Search among crystals of two elements for a target Debye temperature

The aim is to identify which of 12 crystals of two elements has a Debye temperature of 202 K within 10 K. Candidates are calculated one after another with PET-OMat-S in UPET 0.3.1. Earlier calculations provide the mean nearest-neighbour distance for each candidate. These values are collected below.

```
candidate	structure	mean nearest-neighbour distance (Å)
TaW4	C2/m	2.75
Y3Ag4	R-3	2.95
SiGe	I2_12_12_1	2.40
MnPt3	Cu3Au type	2.77
Al2Ru	antifluorite	2.54
YPd3	Cu3Au type	2.92
NbW8	I4/mmm	2.75
TaW7	P2/m	2.75
YTl3	Cu3Au type	3.38
HgTe	zinc blende	2.89
NbOs2	cubic Laves	2.73
NbN	rock salt	2.23
```

Earlier results for crystals of two elements show that those with a larger mean nearest-neighbour distance mostly have a lower Debye temperature. This is used to guide the choice of candidates.

For NbN, the first candidate, the calculated Debye temperature is 443 K. The last result exceeds the target. A candidate with a larger mean nearest-neighbour distance is therefore calculated: Y3Ag4 (2.95 Å), which yields 203 K. The target is thereby met within the tolerance, and this crystal is taken as the one looked for.